Among 13 crystals that contain niobium, we looked for one with a formation energy of −0.24 eV/atom, within 0.05 eV/atom. The formation energy was calculated with PW91 in Quantum ESPRESSO, candidate by candidate. We started from earlier results. The table gives the volume per atom for each candidate.

```
candidate	volume per atom (Å³)
HfNb2N3 (P-3m1)	11.108
HfNb2CN2 (P-3m1)	11.332
TiNb2MoN4 (P-3m1)	10.437
Nb6BiSb (Pm-3)	18.948
NbCu (NiAs type)	16.653
TaNbC2 (P-6m2)	11.630
TiNbN2 (P-3m1)	10.429
NbN (WC type)	10.942
NbN (zinc blende)	13.508
Nb3Sb (Pm-3n)	18.540
HfNbN (P3m1)	14.611
NbMoN2 (P-3m1)	10.470
NbN (NiAs type)	10.730
```

Among crystals that contain niobium, a larger volume per atom had mostly gone with a higher formation energy in earlier results. We used this to choose. A first calculation on NbCu gave a formation energy of 0.55 eV/atom. Above the target. A crystal with a smaller volume per atom was needed. We took TaNbC2 (11.630 Å³), which gave −0.23 eV/atom. This crystal met the target of −0.24 eV/atom. The search ended.